MACE-MPA-0+D3(BJ) calculations in MACE 0.3.16 are used to find, among 9 crystals of four elements, one with a shear modulus of 14 GPa. A result within 2 GPa counts as a match. Candidates are calculated one by one. Earlier calculations provide these values of the formation energy:

\begin{tabular}{lrr}
\hline
candidate & structure & formation energy (eV/atom) \\
\hline
Na2CaZrO4 & P1 & -2.8422 \\
CaAl2Ga2O7 & P-1 & -2.7767 \\
YSc2In3N6 & C2/m & -0.9150 \\
Cs2Pt3Se2S2 & Fmm2 & -0.7234 \\
BeCd2HgTe4 & Pmm2 & -0.2365 \\
HfZnAl2O6 & P-3m1 & -2.8717 \\
YGaPbO4 & I4mm & -2.3449 \\
Ga5InAs3P3 & Pm & -0.3258 \\
La2CdSnO6 & P2\_1/c & -2.6599 \\
\hline
\end{tabular}

Within crystals of four elements, the shear modulus is mostly lower where the formation energy is higher. Earlier results show this trend. It guides which candidate comes next. The first candidate is Na2CaZrO4. Its shear modulus comes out at 61 GPa. This is too high. A crystal with a higher formation energy is next: YSc2In3N6, with -0.9150 eV/atom. It gives 117 GPa. The result for YSc2In3N6 moved away from the target, against the rule of thumb. The formation energy is not all that counts. Since the value lies above the target, BeCd2HgTe4 is chosen next for its higher formation energy of -0.2365 eV/atom. It yields 14 GPa. This crystal is the one sought. The search ends.